# Which of the point defects in crystals that contain oxygen reaches a given change in volume per atom

This section searches 11 point defects in crystals that contain oxygen for a change in volume per atom of 3.487 % within 0.200 %. Each candidate is calculated in turn with SevenNet-l3i5+D3(BJ) in SevenNet 0.13.0.

Previous calculations already determine the distance to the site's neighbours for every candidate, which the table summarises.

```
candidate,crystal structure,defect,mean distance to neighbours (Å)
ZrGeO4,I4_1/a,"Ga-doped, cell of 24 atoms",1.870
LiCoO2,R-3m,"Sn-doped, +2% biaxial strain in the (0001) plane, cell of 52 atoms",2.068
GaInCu2O4,Pnnm,6.25% Cl,2.465
Zr3HfO8,Amm2,"Nb-doped, cell of 24 atoms",1.947
Ba2SrHf3O9,Cmmm,"Cl-doped, cell of 30 atoms",2.521
Sr3P2O8,R-3m,3.12% F,1.675
HfSiO4,I4_1/amd,"Zr-doped, cell of 36 atoms",2.209
SrTi2PbO6,Pmm2,8.33% N,1.992
Ga2O3,R-3c,"Sn-doped, cell of 40 atoms",2.098
Zn4GeSnO8,F-43m,"Bi-doped, cell of 28 atoms",2.328
AlInO3,P6_3/mmc,"Si-doped, cell of 30 atoms",1.775
```

Among point defects in crystals that contain oxygen, a larger distance to the site's neighbours mostly goes with a larger change in volume per atom, according to earlier results. The search uses this to pick the next candidate.

We begin with Zr-doped HfSiO4, which gives 0.497 %. Since the result is too low, the next candidate has a larger distance to the site's neighbours. We choose GaInCu2O4 with 6.25% Cl (2.465 Å) and obtain 2.450 %. The value falls short of the target, so we move to Cl-doped Ba2SrHf3O9, whose distance to the site's neighbours of 2.521 Å is larger. It gives 3.661 %. This crystal meets the target of 3.487 %, and the search stops.